For TiTa2NbRu4 (Cmmm), the pressure yielding a lattice parameter a of 6.421 Å to within 0.006 Å is sought. PET-OMAD-S calculations with UPET are used for this purpose. The accessible settings were limited to 0, 4, 8 and 16 GPa, and no intermediate values were considered.

The first run, at 8 GPa, gives 6.478 Å. The current value was too high. Given that pressure usually shortens the lattice parameters, a run at 16 GPa was carried out, and 6.419 Å was found. The result falls within the tolerance, and the search was terminated at this point.